We determine, with r2SCAN calculations in the unnamed plane-wave code, the strain along [110] under uniaxial stress that brings the band gap of BaO2 (I4/mmm) to 2.709 eV within 0.004 eV. Calculations are available only at -1.5, 0, +1.5 and +3 %.

The first run, at +1.5 %, gives 2.653 eV. This falls short of the target. A second run at 0 % is needed to find the direction, and it gives 2.692 eV. The target is not yet reached in this direction. At -1.5 %, further on, the value is 2.710 eV. At -1.5 %, with 2.710 eV, the result lies within the tolerance, and the search ends after three runs.